# Finding the strain along [1-100] under uniaxial stress that gives LiTaS2 (P6_3/mmc) a chosen mean nearest-neighbour distance

The aim is to find the strain along [1-100] under uniaxial stress at which LiTaS2 (P6_3/mmc) has a mean nearest-neighbour distance of 2.4811 Å, within 0.0008 Å. Method: PBEsol in GPAW. The search is limited to -1.5, -1, -0.5 and 0 %, as runs at other settings are not possible.

First run: −1.5 %, result 2.4786 Å. −0.5 % comes next, because stretching a crystal usually moves its atoms apart and the value so far is too low. It gives 2.4865 Å. A straight line through the last two runs reaches the target at about −1.18 %. The nearest available setting is −1 %, which gives 2.4825 Å. No setting meets the target. −1.5 % and −1 % are neighbours, and the target lies between their results, but neither is within the tolerance. The closest is −1 %, with 2.4825 Å. A straight line between the two results reaches 2.4811 Å at about −1.18 %.

All runs described above are collected here in the order of execution.

| strain (%) | mean nearest-neighbour distance (Å) |
|---|---|
| −1.5 | 2.4786 |
| −0.5 | 2.4865 |
| −1 | 2.4825 |